Target: density of HfTi4N5 (R-3m) equal to 7.989 g/cm³, within 0.020 g/cm³. The biaxial strain in the (0001) plane needed is found from GFN1-xTB calculations in tblite 0.8.0. The available settings are limited to -2, -1, 0, +1 and +2 %.

Starting at −1 %, a value of 7.892 g/cm³ is found.

Because stretching a crystal usually lowers its density, and the value obtained so far is too low, the search was moved to −2 %. This run gave 7.986 g/cm³. This is within the tolerance, and the search ends.